The task is to find one of 9 crystals with the Heusler structure whose minimum optical phonon frequency is 127 cm⁻¹, within 3 cm⁻¹. The minimum optical phonon frequency is obtained from calculations with PBEsol in VASP, made for a single candidate at a time. For each of the candidates, the mean nearest-neighbour distance has been determined in previous calculations. The values are as follows.

| candidate | mean nearest-neighbour distance (Å) |
|---|---|
| ScGaPd2 | 2.7268 |
| CuPd2Ge | 2.6091 |
| TiZnPd2 | 2.6575 |
| ScCdAg2 | 2.8794 |
| Ni2CuSi | 2.4051 |
| Cu2AgGe | 2.6267 |
| GaNi2Ru | 2.5009 |
| Ni2HgGe | 2.6185 |
| TaAlOs2 | 2.6723 |

Earlier results for crystals with the Heusler structure show that those with a larger mean nearest-neighbour distance mostly have a lower minimum optical phonon frequency. This guides the choice among the candidates.

For the first candidate, ScGaPd2, the minimum optical phonon frequency is found to be 98 cm⁻¹. To raise the result, a crystal with a smaller mean nearest-neighbour distance is chosen, namely Ni2HgGe at 2.6185 Å, and it yields 128 cm⁻¹. That agrees with 127 cm⁻¹ within the tolerance, so this crystal is the one we were looking for.